What pressure gives Ca5Ga2As6 (Pbam) the lattice parameter a we want?

We want the pressure at which Ca5Ga2As6 (Pbam) has a lattice parameter a of 11.33 Å, to within 0.01 Å, and we find it with r2SCAN calculations in VASP 6.6.1. Runs are possible at 0, 0.5, 1 and 2 GPa, and at no other settings.

At 0 GPa, the first calculation comes out at 11.39 Å. Physics gives a clear hint here, since pressure usually shortens the lattice parameters. As the value so far is too high, the next step is 1 GPa, which yields 11.32 Å. That is within the tolerance, so the search ends here after two runs.